We require the thickness of a film with (001) faces that brings the band gap of TiCu4S4 (I-42m) to 0.73 eV (tolerance 0.01 eV). Runs were made with SIESTA 5.4.2 at the WC level. Structural relaxation was carried out separately, with PBEsol, prior to these calculations. Runs are limited to 5.2, 10.5, 15.7 and 20.9 Å, and no intermediate settings are available.

A first calculation at 20.9 Å yields 0.99 eV. Because the first setting was at the edge of the range and its value was too high, the remaining settings all lie in one direction. 15.7 Å follows and returns 0.97 eV. That was in the right direction but short of the target. Going further, to 5.2 Å, gives 0.73 eV. The search is complete after three runs: 5.2 Å, with a value of 0.73 eV.